Pressure and the density of TiSi2O6 (C222)

The pressure required for TiSi2O6 (C222) to have a density of 2.421 g/cm³, within a tolerance of 0.006 g/cm³, is found through a series of rigid-ion Morse calculations in LAMMPS 22 Jul 2025. Runs can be carried out at 0, 2, 4 and 6 GPa, and at no other setting.

Starting at 4 GPa, the calculation returns 2.457 g/cm³. It is known that pressure raises the density. As the result so far is too high, the search moves to 2 GPa, where the value is 2.419 g/cm³. This value lies within the tolerance of the target, so the search stops here. The runs, interpolated, indicate that 2.421 g/cm³ is met exactly at about 2.11 GPa.